Which share of Ge replaced by Pb gives GeTe (R3m) a band gap of 1.491 eV? A result within 0.020 eV counts as a hit. Runs are made with r2SCANh in VASP 6.6.1. The atomic positions and cells had already been relaxed with HSE06. The runs are limited to 25, 50, 75 and 100 %.

The first run is at 75 %. It gives 1.406 eV. The value falls short of the target. A second run is needed to see the trend. At 100 % we get 1.477 eV. The tolerance is met. The search took two runs in total.